The aim is to find the share of Br replaced by H at which KBr (rock salt) has a maximum zone-centre vibration frequency of 96.29 cm⁻¹, within 30.00 cm⁻¹. Each run is a PET-OMAD-S calculation in UPET 0.3.1. The available settings are 0, 25, 75 and 100 %, and runs at any other setting are not possible.

Starting at 100 % gives 756.27 cm⁻¹. Too high at the extreme setting, so the next run moves inward. At 25 % the result is 315.11 cm⁻¹. Moving further the same way, to 0 %, gives 116.94 cm⁻¹. This is within the tolerance, and the search ends after three runs.